Matching a target band gap within crystals of two elements

The question here is which of 12 crystals of two elements has a band gap of 1.192 eV, within 0.100 eV. We calculate the band gap for one candidate at a time with HSE06 in the unnamed code. These calculations start from structures that had already been relaxed with r2SCAN+rVV10. We already have the mean atomic mass for each candidate, so we list it here:

```
candidate  structure  mean atomic mass (u)
MoS2        P6_3/mmc                 53.36
Sb2Se3          Pnma                 96.09
WTe2        P6_3/mmc                146.35
SiTe2      CdI2 type                 94.43
WS2              R3m                 82.65
MoSe2      CdI2 type                 84.63
WS2         P6_3/mmc                 82.65
MoSe2            R3m                 84.63
MoTe2       P6_3/mmc                117.05
NiO2       CdI2 type                 30.23
Se2C            Pa-3                 56.65
WSe2        P6_3/mmc                113.93
```

In earlier results for crystals of two elements, the crystals with a smaller band gap were mostly the ones with a higher mean atomic mass, so we use the mean atomic mass to guide the search.

The first candidate, NiO2, gives 2.484 eV. To bring the value down, we choose a crystal with a higher mean atomic mass, namely WS2 (R3m) (82.65 u). The result is 1.603 eV. A linear estimate based on the last two results lands at a mean atomic mass of about 107.10 u. The nearest remaining candidate, WSe2 (113.93 u), gives 1.501 eV. The result is above the target, so we move to a higher mean atomic mass and try MoTe2, at 117.05 u. It gives 1.188 eV. This is close enough to the target of 1.192 eV, so the search ends with this crystal after four runs.